Shear strain between [110] and [001] as a handle on the mean nearest-neighbour distance of V2CrFe (Heusler)

Using r2SCAN in the unnamed code, we vary the shear strain between [110] and [001] for V2CrFe (Heusler) until its mean nearest-neighbour distance comes to 2.446 Å, within 0.003 Å. Only the settings 0, +1.5, +3 and +4.5 % are available for runs.

We start at 0 % and obtain 2.481 Å. An extreme setting was used first, and the result was too high. The remaining candidates all lie on one side of it. Next is +3 %, with a result of 2.445 Å. The result lies within the tolerance, and the search is done after two runs.